This section describes a search among 10 films that contain gallium for an electron affinity of 4.728 eV, with a tolerance of 0.030 eV. Calculations are performed with LDA in CP2K 2026.2, one candidate at a time. The crystal structures used here had been relaxed beforehand with PBEsol.

The following table lists the band gap of every candidate, as known from earlier calculations.

| candidate | crystal structure | film | band gap (eV) |
|---|---|---|---|
| GaInSbP(11-20) | P3m1 | 6.3 Å | 0.60 |
| GaIn3Te4(100) | I-42m | 8.3 Å | 0.41 |
| GaAlSb2(11-20) | R3m | 4.3 Å | 1.18 |
| GaPN2O(010) | Cm | 17.6 Å | 2.84 |
| Al2Ga2InSb5(11-20) | R3m | 4.4 Å | 1.17 |
| ScGaN2(10-10) | R-3m | 5.4 Å | 0.94 |
| GaAlAs2(010) | Cm | 10.1 Å | 0.73 |
| GaInSb2(11-20) | R3m | 11.2 Å | 0.48 |
| Ga2In2BiP3(010) | Cm | 10.2 Å | 0.63 |
| GaInTeS(100) | Pmn2_1 | 8.2 Å | 0.42 |

Candidates are selected using a trend found in earlier results for films that contain gallium: those with a larger band gap mostly have a smaller electron affinity.

As the first candidate, ScGaN2(10-10) is calculated, and its electron affinity comes out as 2.940 eV. A smaller band gap is sought in the next candidate because the last result lies below the target. This leads to GaIn3Te4(100), with 0.41 eV, which gives 4.715 eV. The search ends here, since this crystal reaches the target of 4.728 eV within the tolerance after two runs.